This protocol describes a search through 11 crystals of space group Pm that contain carbon for a density of 5.33 g/cm³, within 0.30 g/cm³. The candidates are calculated one by one with VASP 6.6.1 at the PBEsol level.

The following table gives the known mean atomic mass of the candidates.

```
candidate,mean atomic mass (u)
TaNb2VC2N2,58.7
Nb3GeSnC3,63.3
Si12GeC3,27.9
TaNb2W5C6,97.0
Fe2Co2BC,42.1
V2WCN2,54.3
Si3GeC4,25.6
Si7Ge3PbC5,42.6
Si4GeC,32.8
Si5Ge4SnC2,47.8
Si5SnC6,27.6
```

Among crystals of space group Pm that contain carbon, a higher mean atomic mass mostly goes with a higher density, as earlier results show. We use this to choose which candidate to calculate. Run 1: Fe2Co2BC, which gives 7.58 g/cm³. The value exceeds the target. A candidate with a lower mean atomic mass is Si12GeC3 (27.9 u), and its result is 2.87 g/cm³. Linear estimate from the last two points: a mean atomic mass of about 35.3 u. The closest remaining candidate is Si4GeC, at 32.8 u, and it yields 3.36 g/cm³. After three runs, the search comes to an end without finding the crystal. With a target of 5.33 g/cm³, the results and the guiding rule narrow the mean atomic mass to the range from 32.8 u to 42.1 u. None of the candidates not yet computed lies inside it. The result closest to the target was that of Si4GeC, at 3.36 g/cm³.